# Searching crystals of space group R-3m that contain nitrogen for a chosen shear modulus

Which of 8 crystals of space group R-3m that contain nitrogen has a shear modulus of 51.9 GPa, within 5.0 GPa? To find out, we calculate the shear modulus with PBEsol in the unnamed plane-wave code, one candidate at a time.

The formation energy of every candidate is known from previous calculations. Here they are:

| candidate | formation energy (eV/atom) |
|---|---|
| Ga4InN5 | -0.0521 |
| Nb2AlN | -0.7011 |
| ScZrN2 | -2.0447 |
| GaIn4N5 | 0.1409 |
| ScHfN2 | -2.0557 |
| SnN3 | 0.7163 |
| ScTiN2 | -2.0142 |
| Ti3N2 | -1.6515 |

Among crystals of space group R-3m that contain nitrogen, a higher formation energy has mostly gone together with a lower shear modulus in earlier results. That helps decide which candidate to try.

We start with GaIn4N5, which comes out at 87.2 GPa. The value lies above the target. A crystal with a higher formation energy should help, so SnN3 (0.7163 eV/atom) is next, giving 51.0 GPa. That settles it: this crystal is the one we were after.